Finding the right share of S replaced by Te for a chosen mean nearest-neighbour distance in Cd2SeS (P3m1)

We want the share of S replaced by Te at which Cd2SeS (P3m1) has a mean nearest-neighbour distance of 2.68 Å, to within 0.01 Å, and we find it with PBEsol calculations in VASP. Runs are possible at 0, 25, 50, 75 and 100 %, and at no other settings.

To begin with, a run at 0 % gives 2.55 Å. The opening run sat at one end of the range of settings, and its value was too low. With only one direction left to explore, we move to 50 %, which produces 2.60 Å.

The step was in the right direction but too short, so we go on to 75 % and get 2.63 Å. This is closer, but not there yet. The next run goes further, to 100 %, and gives 2.68 Å. This is close enough to the target of 2.68 Å, and the search stops.